Which of 11 crystals of four elements has a transverse speed of sound of 2.937 km/s, within 0.100 km/s? The transverse speed of sound is calculated with PET-OMAD-S in UPET, one candidate at a time. The table below gives the known mean atomic mass of each candidate.

| candidate | structure | mean atomic mass (u) |
|---|---|---|
| VWCN | R3m | 65.20 |
| Sn3Pb3Te5S | Pmmm | 137.32 |
| Pb4Te2SeS | C2/m | 149.38 |
| Sc4AlInN6 | Cm | 33.81 |
| AuSbTeSe | R3m | 131.33 |
| HfTiMoN3 | P3m1 | 60.72 |
| Sc2AlInN4 | R-3m | 35.97 |
| In3SbAsP | Imm2 | 95.35 |
| AlIn3Sb3As | Amm2 | 101.46 |
| B5As2PN2 | R3m | 26.29 |
| Mg3ZnSn2O8 | R-3m | 35.98 |

For crystals of four elements, earlier data suggest the mean atomic mass and the transverse speed of sound mostly move in opposite directions: a higher mean atomic mass usually means a lower transverse speed of sound. This steers the search.

The first candidate is Pb4Te2SeS, with a transverse speed of sound of 1.753 km/s. Since the value falls short, we turn to AlIn3Sb3As, with a lower mean atomic mass of 101.46 u. The result is 2.014 km/s. Too low, so the next pick has a lower mean atomic mass. That is VWCN, at 65.20 u, and it comes out at 3.586 km/s. That is too high, so a crystal with a higher mean atomic mass is next: In3SbAsP, whose mean atomic mass is 95.35 u. It gives 2.045 km/s. The search ends without a match. Based on the results so far and the rule guiding the search, the wanted crystal should have a mean atomic mass between 65.20 u and 95.35 u, but none of the untried candidates falls in that range. The closest result was VWCN's, at 3.586 km/s. This took four runs in total.